For PtBi (NiAs type), the lattice parameter a should be 4.347 Å, within 0.003 Å. Which share of Bi replaced by Sn gives this? PBEsol calculations in VASP are used to find out. The choice of setting is limited to 0, 6.25, 12.5 and 25 %.

At 25 %, the first run gives 4.304 Å. The first run sat at an end of the range. Its value was too low. So only the settings on one side are left. We try 12.5 % next and get 4.332 Å.

Draw a straight line through the last two results. It meets the target near 5.8 %. So the next run is at 6.25 %, which gives 4.347 Å. The result is close enough to 4.347 Å. The search ends after three runs.